We now use the unnamed code and PBE to find out at what biaxial strain in the (110) plane the density of La3In (Cu3Au type) comes to 6.91 g/cm³, allowing a tolerance of 0.02 g/cm³. You cannot pick any setting you like, though. A run can be carried out at -2, -1, 0, +1 and +2 % only.

A first run at 0 % returns 6.74 g/cm³. At the moment the value is too low. It helps to recall that stretching a crystal usually lowers its density. Following this, we choose -1 %, and the result is 6.83 g/cm³. The last two runs define a straight line, which crosses the target near -1.9 %. The closest setting on offer is -2 %. It gives 6.91 g/cm³. At -2 % the result is 6.91 g/cm³, which meets the target of 6.91 g/cm³. It took three runs.